Using GPAW and HSE06@PBE, we search for the biaxial strain in the (0001) plane at which BN (P-6m2) reaches a band gap of 5.56 eV within 0.01 eV. Before these calculations, all structures were relaxed with a different method, rev-vdW-DF2. Calculations are available only at the following settings: 0, +1, +2 and +3 %.

We begin at +1 % and obtain 5.62 eV. The value is too high, but one result does not show the direction. A second run at +3 % gives 5.51 eV.

Next, a straight line through the two latest points suggests about +2.1 %. The nearest available choice, +2 %, yields 5.56 eV. With this result inside the tolerance, the search ends after three runs.